**Screening films with (11-20) faces that contain nitrogen for a set value of electron affinity**

This search runs through 13 films with (11-20) faces that contain nitrogen to find an electron affinity of 4.5 eV, allowing 0.1 eV. Calculations with r2SCAN in VASP 6.6.1 are done for one crystal at a time. The geometries come from an earlier relaxation with PBE.

The band gap of each candidate is known from earlier calculations and is listed below.

```
candidate	crystal structure	film	band gap (eV)
YAl2InN4(11-20)	P3m1	8.5 Å	1.647
InN(11-20)	wurtzite	7.2 Å	0.713
SrMg2N2(11-20)	P-3m1	7.3 Å	1.026
Al5Ga3B2N10(11-20)	–	8 Å, B at the surface	2.542
AlBN2(11-20)	P3m1	8.6 Å	3.114
ScInN2(11-20)	R-3m	9.9 Å	0.636
InAlN2(11-20)	P3m1	6.7 Å	1.419
B2PN(11-20)	R3m	8.7 Å	0.560
MgSiN2(11-20)	P3m1	4.7 Å	1.869
Sc3Al2InN6(11-20)	–	9 Å, In at the surface	0.675
Ga2AsN(11-20)	P3m1	7.3 Å	0.759
AlN(11-20)	wurtzite	4.7 Å	2.493
Sc3Al2BN6(11-20)	–	9 Å, B at the surface	1.112
```

In earlier results for films with (11-20) faces that contain nitrogen, the band gap and the electron affinity mostly move in opposite directions: a larger band gap comes with a smaller electron affinity. The search uses this.

The calculation for Al5Ga3B2N10(11-20), the first candidate, yields 3.0 eV. Since the value is too low, the search moves to a smaller band gap. SrMg2N2(11-20), with 1.026 eV, gives 2.4 eV. The value for SrMg2N2(11-20) went against the rule of thumb, away from the target. This shows that the band gap does not account for everything. The search carries on. A value below the target calls for a smaller band gap. The choice is B2PN(11-20), whose band gap is 0.560 eV, and its result is 4.4 eV. The search is complete. This crystal is the one that was looked for.